This section looks for the biaxial strain in the (0001) plane that gives Zr2GaNi8Ag (R3m) a volume per atom of 12.916 Å³, allowing a tolerance of 0.020 Å³. The calculations were carried out with PBE in VASP. Only a fixed set of settings was available for the calculations, namely -3, -2, -1 and 0 %, so the answer has to be one of these.

A first run was made at 0 %, and the result is 13.233 Å³. It is known that stretching a crystal usually gives it more volume. As the result up to this point was too high, this pointed towards -2 %, which gave 12.925 Å³. Since this is within the tolerance, the search stopped at this point, having taken two runs.